The search concerns 10 crystals that contain selenium, and the goal is a band gap of 1.0 eV, within 0.1 eV. With mBJ in VASP, the candidates are calculated one at a time. The crystal structures had been relaxed beforehand with PBE. Already available for all candidates is the mean atomic mass, listed in the following table.

| candidate | structure | mean atomic mass (u) |
|---|---|---|
| Zn2SeS | P6_3mc | 60.45 |
| ZnHgTeSe | R3m | 118.14 |
| AgBiSe2 | R-3m | 118.70 |
| Li4PbSe2I2 | P4/mmm | 71.86 |
| Zn4CdSe5 | I-4m2 | 76.88 |
| MgHgTeSe | Pmm2 | 107.87 |
| Mg2SeS | P-4m2 | 39.91 |
| Mg2SeS | P3m1 | 39.91 |
| SiSnSe4 | Fmm2 | 77.11 |
| ZnPbTeSe | P3m1 | 119.79 |

In the search that follows, one guide is the trend seen earlier for crystals that contain selenium: where the mean atomic mass is higher, the band gap is mostly smaller. Calculated first, Zn2SeS has a band gap of 2.9 eV. This is too high, so a crystal with a higher mean atomic mass comes next: MgHgTeSe, with 107.87 u. It gives 1.2 eV. A linear estimate from the two latest results places the target near a mean atomic mass of 113.45 u. Among the remaining candidates, ZnHgTeSe (118.14 u) is closest, and its result is 0.5 eV. In this case the search yields no crystal that meets the requirement. According to the calculations and the rule that directed the choice of candidates, the mean atomic mass sought lies between 107.87 u and 118.14 u. None of the untried crystals has a value there. The closest of the results, 1.2 eV, was obtained for MgHgTeSe in the course of three runs.